### Finding the biaxial strain in the (001) plane at which Al6Pt6W (Cm) reaches a target density

To find the biaxial strain in the (001) plane that gives Al6Pt6W (Cm) a density of 12.09 g/cm³ (within 0.02 g/cm³), I ran a series of PET-OMat-S calculations in UPET. The set of settings is fixed at -3, -2, -1 and 0 %, and runs outside that set are not possible.

The first run, at 0 %, gives 11.85 g/cm³.

The value so far is too low. Since stretching a crystal usually lowers its density, the next setting to try is -2 %, which gives 12.10 g/cm³. That counts as a match for the target, and the search is finished after two runs.